At what biaxial strain in the (010) plane does YTaO4 (P2_1) get a minimum direct gap of 3.297 eV, within 0.006 eV? Calculations with PBE in GPAW answer that. Keep in mind that calculations could only be done for -1, -0.5, 0, +0.5 and +1 %.

I began at +0.5 % and got 3.397 eV. To see which way to go from a value that is too high, a second run at -0.5 % is needed. It gives 3.324 eV. The last two results, joined by a straight line, hit the target at roughly -0.87 %. So next is -1 %, giving 3.294 eV. With that, the target is met within tolerance and no further runs are needed.

If you want to check the numbers, every run is in the table below, in the order of the steps above.

```
strain (%)	minimum direct gap (eV)
0.5	3.397
-0.5	3.324
-1	3.294
```